The task is to pick out, from 10 crystals that contain arsenic, one with a bulk modulus of 79.1 GPa within 3.0 GPa. The candidates are calculated singly with PET-OMat-S in UPET. Earlier calculations already give the mean nearest-neighbour distance of each candidate, listed below.

<table>
<tr><th>candidate</th><th>mean nearest-neighbour distance (Å)</th></tr>
<tr><td>Ga6AsN5 (Cm)</td><td>2.01</td></tr>
<tr><td>Ta3As5 (Pmmm)</td><td>2.74</td></tr>
<tr><td>AlGa4As2P3 (R3m)</td><td>2.40</td></tr>
<tr><td>NiAs2O6 (P-31m)</td><td>1.89</td></tr>
<tr><td>Al4SbAsP2 (R3m)</td><td>2.44</td></tr>
<tr><td>AlIn2AsP2 (P3m1)</td><td>2.52</td></tr>
<tr><td>Al5AsP4 (R3m)</td><td>2.39</td></tr>
<tr><td>Al2InAs3 (P3m1)</td><td>2.51</td></tr>
<tr><td>Ga2InAsP2 (P3m1)</td><td>2.42</td></tr>
<tr><td>Bi3As (Cm)</td><td>2.91</td></tr>
</table>

Among crystals that contain arsenic, a larger mean nearest-neighbour distance has mostly gone with a lower bulk modulus in earlier results, so that is our guide here.

The search opens with Ga6AsN5. Its bulk modulus is 129.0 GPa. That is too high, so we moved to a crystal with a larger mean nearest-neighbour distance: AlGa4As2P3, at 2.40 Å. It gives 69.6 GPa. A straight line through the last two results puts the target at a mean nearest-neighbour distance of about 2.34 Å. Of the candidates left, Al5AsP4 comes closest, with 2.39 Å, and it gives 79.0 GPa. So this is the crystal we were looking for, and the search ends after three runs.